Which of the 12 crystals of space group Pmm2 has a mean nearest-neighbour distance of 2.124 Å, give or take 0.030 Å? I checked one candidate at a time with optB88-vdW calculations in SIESTA 5.4.2. The table gives the mean atomic mass, known beforehand, for each candidate.

| candidate | mean atomic mass (u) |
|---|---|
| ZrHfSn2O6 | 60 |
| ZrNbGe2O6 | 43 |
| Ni2SCl2O | 39 |
| Ag2AuRu | 128 |
| ZrNbPb2O6 | 69 |
| ZrHfGe2O6 | 51 |
| Cd4TeSe2S | 96 |
| ZrHfPb2O6 | 78 |
| Ta2O5 | 63 |
| In2Cu2Ag3Au | 110 |
| CoAg2Au | 118 |
| KLaTi2O6 | 37 |

Among crystals of space group Pmm2, a higher mean atomic mass has mostly gone with a larger mean nearest-neighbour distance in earlier results. That steered which candidate I picked next. I started with ZrNbGe2O6, which gave 2.023 Å. Too low, so I picked ZrHfGe2O6, whose mean atomic mass of 51 u is higher. Its result was 2.073 Å. Going by a straight line through the last two results, a mean atomic mass of about 59 u should hit the target. That made ZrHfSn2O6, with 60 u, the next choice, and it gave 2.123 Å. This one fits, and the search ended after three runs.